Which of 12 crystals of space group Pmn2_1 has a bulk modulus of 107 GPa, within 5 GPa? The bulk modulus is calculated with SevenNet-l3i5 in SevenNet, one candidate at a time. From earlier calculations, the volume per atom is already known for each candidate:

| candidate | volume per atom (Å³) |
|---|---|
| Cu2HgSiO4 | 12.6 |
| Pd2SiGe | 15.9 |
| PbSO4 | 15.8 |
| PdPtSiGe | 16.1 |
| SrRu2PbO6 | 12.7 |
| TiMoSi2 | 14.6 |
| MnCo2MoP2 | 11.7 |
| Ti2Ni2SiGe | 13.6 |
| TiTaO4 | 11.5 |
| NiPdSi2 | 13.7 |
| ScTaO4 | 19.9 |
| GaAlSb2 | 29.9 |

To pick the next candidate, we use a trend seen in earlier results for crystals of space group Pmn2_1: a larger volume per atom mostly comes with a lower bulk modulus.

Starting with GaAlSb2, the result is 36 GPa. That is too low, so the next candidate should have a smaller volume per atom: PdPtSiGe, with 16.1 Å³. It gives 135 GPa. A straight line through the last two results puts the target at a volume per atom of about 20.0 Å³. Among the candidates left, ScTaO4 comes nearest (19.9 Å³), and it gives 108 GPa. That is within the tolerance, so this crystal is the answer, found after three runs.